The aim is to find which of 11 crystals of space group P3m1 has a volume per atom of 25.80 Å³, within 0.60 Å³. The volume per atom is calculated for one candidate at a time with PBEsol in VASP 6.6.1. Known values of mean atomic mass for all candidates are listed here.

```
candidate   mean atomic mass (u)
CaCd2SbP                      84
NbWMo                        124
Be2BiI                        88
Mg3Co5O8                      31
TaV2Si3C6                     37
Zn3CdSe2S2                    66
TiNbCrN3                      39
Ti3AlN4                       28
Al2AsP                        40
Al2GaSb2P                     66
B8P7N                         20
```

Earlier results for crystals of space group P3m1 show that those with a higher mean atomic mass mostly have a larger volume per atom. This guides the choice of the next candidate. The first candidate is CaCd2SbP, with a volume per atom of 24.78 Å³. The result is too low, so the next candidate has a higher mean atomic mass: Be2BiI, at 88 u. It gives 25.49 Å³. This is within the tolerance. The search ends after two runs with this crystal.